Finding among crystals of space group Fmm2 a crystal with a given bulk modulus

This search looks among 9 crystals of space group Fmm2 for one whose bulk modulus equals 198.41 GPa, within 6.00 GPa. Candidates are calculated one after the other with SevenNet-l3i5 in SevenNet. For each candidate, the volume per atom is already known from previous calculations and is listed below.

```
candidate        volume per atom (Å³)
Al12Ni2Rh6Ir3Ru                  13.4
Al2Ga2AsP3                       21.4
W3Si4Ge2                         14.3
W3Si2Ge4                         14.8
Fe2Pd3Pt3                        14.7
Al2GaIn5P8                       24.3
CdCu2SiSe2S2                     21.3
W3SiGe5                          15.1
W3Si5Ge                          14.0
```

Among crystals of space group Fmm2, a larger volume per atom has mostly gone with a lower bulk modulus in earlier results. This trend guides the choice of candidates.

The first calculation is for CdCu2SiSe2S2. Its bulk modulus comes out as 64.08 GPa. The result is below the target. The search therefore moves to a crystal with a smaller volume per atom, Al12Ni2Rh6Ir3Ru (13.4 Å³), which gives 196.19 GPa. This crystal is the one that was looked for, so the search ends here.